Calculations with PBE in VASP were run for GaGe (zinc blende) to find the volume per atom giving a pressure of 0.0 GPa, within 0.5 GPa. The available settings were 19.614, 23.361, 23.848, 24.37 and 26.238 Å³, and no runs were made at other values.

At 26.238 Å³, the first calculation gave −3.0 GPa. So far the value had been too low. It is established that a smaller volume means a higher pressure, so 23.848 Å³ was chosen for the next run, and it gave 1.4 GPa. The last two runs, joined by a straight line, pointed to about 24.61 Å³. The next run was therefore made at 24.37 Å³, the nearest available setting, and gave 0.1 GPa. This was close enough to the target, and we stopped the search at that point.